### Notes on biaxial strain in the (0001) plane and the target strain normal to the plane of B2AsP (P3m1)

Target: a strain normal to the plane of 0.35 % for B2AsP (P3m1), within 0.03 %. To get there, the biaxial strain in the (0001) plane is changed and each run is calculated in UPET 0.3.1 with PET-OMat-S. We can set up runs at -2.4, -1.2, +1.2 and +2.4 % and at no other setting.

Run 1, at −1.2 %, yields 0.15 %. So far the value is too low. Known from physics: a crystal that is stretched in a plane usually gets thinner across it. Next run uses −2.4 % and gives 0.37 %. With 0.37 % at −2.4 %, the search ends.